**Biaxial strain in the (010) plane needed for a chosen volume per atom in Ca3In2As4 (Pnnm)**

This search uses MACE-MPA-0 in MACE to find out at which biaxial strain in the (010) plane the volume per atom of Ca3In2As4 (Pnnm) comes to 26.6 Å³, within 0.1 Å³. For this, the options are -3, -1.5, 0, +1.5 and +3 %, with nothing outside that list.

First up is +3 %, giving 27.7 Å³. The value so far is too high. Since stretching a crystal usually gives it more volume, the next run uses +1.5 %, which gives 27.1 Å³. Drawing a straight line through the last two results puts the target near +0.2 %. We run the nearest available setting, 0 %, and get 26.6 Å³. That falls within tolerance, which finishes the search in three runs.